Which of 13 crystals that contain lithium has a band gap of 2.3 eV, within 0.2 eV? The band gap is calculated with PBEsol in SIESTA, one candidate at a time. The formation energy of each candidate is known from earlier calculations:

| candidate | structure | formation energy (eV/atom) |
|---|---|---|
| Li16TaNbP8O | R3 | -0.820 |
| Li4Mg4BiAs3 | P-43m | -0.635 |
| Li6BrClO2 | P4/mmm | -1.985 |
| Li6Ga5Cd | P3m1 | -0.353 |
| Li2AlPd | F-43m | -0.512 |
| LiLaAu4Ge4 | P4mm | -0.332 |
| Na5LiS3 | Imm2 | -1.204 |
| Li8PbO6 | R-3 | -1.762 |
| LiInO2 | P4/mmm | -1.472 |
| Li2HCl | R-3m | -1.158 |
| LiInSn | half-Heusler | -0.240 |
| NaLiTa2O6 | R32 | -2.897 |
| LiZr2Hf | Pmm2 | 0.254 |

In previous results for crystals that contain lithium, the band gap is mostly smaller when the formation energy is higher. That trend guides which candidate to try. We start with LiLaAu4Ge4. Its band gap comes out as 0.0 eV. Below the target. Next is LiInO2, with a formation energy of -1.472 eV/atom, which is lower. The calculation gives 0.0 eV. Too low, so a lower formation energy is wanted next. NaLiTa2O6, with -2.897 eV/atom, gives 2.9 eV. Since the value lies above the target, we take Li6BrClO2, whose formation energy is higher at -1.985 eV/atom. Its result is 4.6 eV. Against expectation, the result for Li6BrClO2 is further off. So more than the formation energy matters, and we keep searching. Since the value lies above the target, we take Li8PbO6, whose formation energy is higher at -1.762 eV/atom. Its result is 2.2 eV. Li8PbO6 comes out at 2.2 eV, close enough to 2.3 eV. In total five runs were needed.